A search over silver-doped crystals for a set change in volume per atom

Exercise: which of 11 silver-doped crystals has a change in volume per atom of -1.517 %, within 0.200 %? The change in volume per atom is calculated with LDA in CP2K, one candidate at a time. Earlier calculations give the distance to the site's neighbours of each candidate. They are listed below.

| candidate | crystal structure | defect | mean distance to neighbours (Å) |
|---|---|---|---|
| KBi2 | cubic Laves | Ag-doped, cell of 24 atoms | 3.0967 |
| Mg2Ti3O8 | P6_3mc | Ag-doped, cell of 26 atoms | 2.0965 |
| Mg2InCuS4 | I-42m | Ag-doped, cell of 32 atoms | 2.4659 |
| Mg2Ge | antifluorite | Ag-doped, cell of 24 atoms | 2.7510 |
| ZnTe | wurtzite | Ag-doped, cell of 36 atoms | 2.6892 |
| As2Te3 | R-3m | Ag-doped, cell of 35 atoms | 2.7534 |
| CdSnP2 | I-42d | Ag-doped, cell of 32 atoms | 2.4370 |
| Al2CdSe4 | I4_1/amd | Ag-doped, cell of 28 atoms | 2.5418 |
| GeSb2Te4 | R3m | Ag-doped, cell of 28 atoms | 2.8232 |
| SnPbTeS | R3m | Ag-doped, cell of 28 atoms | 2.8790 |
| CdZnS2 | P-4m2 | Ag-doped, cell of 32 atoms | 2.4476 |

Among silver-doped crystals, a larger distance to the site's neighbours mostly goes with a smaller change in volume per atom. This is known from earlier results, and it guides our choice. The first candidate is Ag-doped Mg2Ti3O8. Its change in volume per atom comes out as 3.020 %. The result lies above the target. So we turn to Ag-doped GeSb2Te4, which has a larger distance to the site's neighbours of 2.8232 Å. Its value is -1.447 %. This crystal meets the target of -1.517 %. We stop after two runs.